Searching among crystals of space group I4_1/amd for a target minimum direct gap

We search 9 crystals of space group I4_1/amd for one whose minimum direct gap equals 4.93 eV within 0.20 eV. Each candidate requires a calculation with r2SCAN+D3(BJ), carried out in the unnamed plane-wave code.

The mean nearest-neighbour distance of each candidate is known from earlier calculations and is listed in the following table.

```json
[
  {"candidate": "HfSiO4", "mean nearest-neighbour distance (Å)": 1.70},
  {"candidate": "HfO2", "mean nearest-neighbour distance (Å)": 2.06},
  {"candidate": "ThGeO4", "mean nearest-neighbour distance (Å)": 1.85},
  {"candidate": "TiO2", "mean nearest-neighbour distance (Å)": 1.93},
  {"candidate": "PaYO4", "mean nearest-neighbour distance (Å)": 2.30},
  {"candidate": "ZrO2", "mean nearest-neighbour distance (Å)": 2.07},
  {"candidate": "BSbO4", "mean nearest-neighbour distance (Å)": 1.57},
  {"candidate": "ZrSe2", "mean nearest-neighbour distance (Å)": 2.66},
  {"candidate": "HfSiSe4", "mean nearest-neighbour distance (Å)": 2.34}
]
```

The choice is guided by earlier results for crystals of space group I4_1/amd, which show that those with a larger mean nearest-neighbour distance mostly have a smaller minimum direct gap. For ZrSe2, taken first, the result is 0.44 eV. Since the value lies below the target, ThGeO4 follows, with its smaller mean nearest-neighbour distance of 1.85 Å. It yields 4.90 eV. Since this is within the tolerance, this crystal is the one that was looked for.